For NaLiB2C2 (P-6m2), the strain along [0001] under uniaxial stress is sought at which the band gap equals 0.842 eV to within 0.010 eV. The runs were made in GPAW with PBEsol+D3. Prior to these calculations, all structures were relaxed with r2SCAN. Only the settings 0, +1, +2 and +3 % are available for the runs.

A first run was made at 0 %, giving 0.869 eV. Since the first run, at an extreme setting, gave a value that was too high, the settings on one side only are left. The next run is made with +2 %, giving 0.679 eV.

The target lies between the results at 0 % and +2 %, so +1 % was tried next. It gave 0.844 eV. This agrees with the target of 0.842 eV within the tolerance. The search is therefore completed, after three runs.

All completed runs are given in the following table, listed in the order in which they were made.

```
strain (%)  band gap (eV)
0                   0.869
2                   0.679
1                   0.844
```